## Strain along [100] under uniaxial stress required for a target density in Mn2FeSnC (P4/mmm)

For Mn2FeSnC (P4/mmm), the strain along [100] under uniaxial stress is varied until the density is within 0.009 g/cm³ of 8.224 g/cm³. The runs use CHGNet 0.3.0 in the chgnet package. Only the following settings can be computed: -1.5, 0, +1.5 and +3 %.

Starting at 0 %, the result is 8.303 g/cm³. The next run uses +1.5 % and gives 8.218 g/cm³. It was chosen because the value so far is too high and stretching a crystal usually lowers its density. The value falls inside the tolerance, which ends the search. From interpolation between the calculated points, 8.224 g/cm³ corresponds to roughly +1.39 %.